Question: at what biaxial strain in the (0001) plane is the strain normal to the plane of MoS2 (P6_3/mmc) equal to -0.562 %, within 0.060 %? Method: PBE+D3(BJ) calculations with the unnamed code. Only the settings -1.6, -0.8, +0.8 and +1.6 % are available for runs.

At -1.6 %, the first result is 0.567 %. Because a crystal that is stretched in a plane usually gets thinner across it, a value that is too high points to +0.8 %. That run gives -0.265 %. Draw a straight line through the last two results: it hits the target near +1.66 %. The nearest setting we can use is +1.6 %, and it gives -0.534 %. That is close enough to -0.562 %, so we stop.